One candidate at a time, the band gap is calculated with r2SCAN+rVV10 in VASP 6.6.1 until one of 9 crystals that contain iodine gives 2.24 eV within 0.10 eV. Candidates and their mean nearest-neighbour distance from prior calculations:

```
candidate   structure  mean nearest-neighbour distance (Å)
TlI         CsCl type                               3.6336
BiI3            P-31m                               3.0902
FeCoPI           Pmm2                               2.2289
Ga2TeI2O         Pmm2                               2.5391
NaCuI2           R-3m                               2.9545
H2SeC6S2I2        P-1                               1.4961
Na2PdI6        I4/mmm                               2.9513
GaAuIN            R3m                               2.4963
SnICl            Pnma                               2.7719
```

Earlier results for crystals that contain iodine show that a larger mean nearest-neighbour distance mostly goes with a larger band gap. This guides the choice of the next candidate. Starting with BiI3, the band gap comes out as 2.56 eV. A smaller mean nearest-neighbour distance should lower the result. Candidate Na2PdI6 (2.9513 Å) gives 0.00 eV. The last two results, joined by a straight line, place the target near a mean nearest-neighbour distance of 3.0728 Å. Of the remaining candidates, NaCuI2 (2.9545 Å) is closest. Result 1.88 eV. No crystal found. The results and the search rule place the mean nearest-neighbour distance of the wanted crystal between 2.9545 Å and 3.0902 Å. None of the remaining untried candidates lies in that interval. Nearest value: 2.56 eV, for BiI3.